Find, among 9 crystals that contain yttrium, one with an effective hole mass of 2.8 mₑ within 0.1 mₑ. Each candidate is calculated in turn with revPBE in SIESTA. From earlier calculations, the candidates have the following values of minimum direct gap.

```
candidate  structure  minimum direct gap (eV)
YAlN2           P3m1                    2.307
YScN2           P3m1                    2.190
YGaN2           R-3m                    1.553
YScAlN3         I4mm                    0.631
La2YAlO6        Amm2                    3.032
YHSe           P-6m2                    1.979
LuYTa2O8          P2                    4.410
YScInN3         I4mm                    0.735
YIn2N3         P-3m1                    0.667
```

Earlier results for crystals that contain yttrium show that a larger minimum direct gap mostly goes with a larger effective hole mass. This guides the choice.

Candidate 1 is YHSe, which gives 0.2 mₑ. Since the value is too low, LuYTa2O8 follows, its minimum direct gap being larger at 4.410 eV. It yields 2.8 mₑ. The search ends here: this crystal is the one sought, after two runs.